**Matching a wanted density of states near the Fermi level across crystals of space group Pm-3m**

Which of 12 crystals of space group Pm-3m has a density of states near the Fermi level of 0.65 states/eV per atom, within 0.03 states/eV per atom? We calculate the density of states near the Fermi level for one candidate at a time, with LDA in PySCF 2.15.1. Before these calculations we relax all structures with PBEsol. The table gives the known mean atomic mass of each candidate.

```
candidate,mean atomic mass (u)
GdRh3B,95.36
Si,28.09
Al3InP4,39.96
Al3InSb4,85.35
Mn3GeC,49.89
Mn3AlC,40.76
Mn3GaC,49.31
Mn3NiN,47.50
Al3NiN,30.73
Ca3GeN,41.37
LaB6,29.11
Fe3NiN,48.05
```

Earlier results for crystals of space group Pm-3m show that those with a higher mean atomic mass mostly have a higher density of states near the Fermi level. We use this to guide the choice.

1. The search begins with Al3InP4, at a density of states near the Fermi level of 0.44 states/eV per atom.
2. Below the target. Next comes Mn3GeC, with a higher mean atomic mass of 49.89 u. It gives 0.66 states/eV per atom.

This is the crystal we are looking for, so the search ends.